Here the question is which of 8 point defects in crystals that contain selenium reaches a maximum gap near the Fermi level of 1.16 eV, give or take 0.06 eV. The maximum gap near the Fermi level is computed for one candidate at a time, with PBE in GPAW.

Earlier calculations provide the distance to the site's neighbours of all candidates, listed here.

| candidate | crystal structure | defect | mean distance to neighbours (Å) |
|---|---|---|---|
| Mg6Te5Se | P3m1 | 20% Bi | 2.96 |
| MoSeS | – | Ta-doped, sheet, cell of 36 atoms | 2.52 |
| Be4Se3S | P-43m | Br-doped, cell of 32 atoms | 2.49 |
| Li3PSe4 | I-42m | Pb-doped, cell of 32 atoms | 2.93 |
| Zn2TeSe | P3m1 | I-doped, cell of 36 atoms | 2.92 |
| BiSbTe2Se | – | I-doped, sheet, cell of 20 atoms | 3.32 |
| GeSeS | Cc | 8.33% Ga | 2.38 |
| ZnCd3Te3Se | R3m | Ga-doped, cell of 32 atoms | 2.76 |

The choice is guided by earlier results for point defects in crystals that contain selenium, in which a larger distance to the site's neighbours mostly goes with a smaller maximum gap near the Fermi level. Mg6Te5Se with 20% Bi is the first candidate. Its result is 0.23 eV. The result is too low. Going to a smaller distance to the site's neighbours leads us to Ta-doped MoSeS (distance to the site's neighbours 2.52 Å), with a result of 1.23 eV. The value is too high. Ga-doped ZnCd3Te3Se, whose distance to the site's neighbours is larger at 2.76 Å, comes next and gives 0.27 eV. The outcome of this search is negative. Based on the results in hand and on the rule that steered the choice of candidates, we expected the right crystal to have a distance to the site's neighbours somewhere between 2.52 Å and 2.76 Å. The remaining candidates all lie outside that range, so no further run was set up. Of the crystals computed, Ta-doped MoSeS gave the nearest value, 1.23 eV.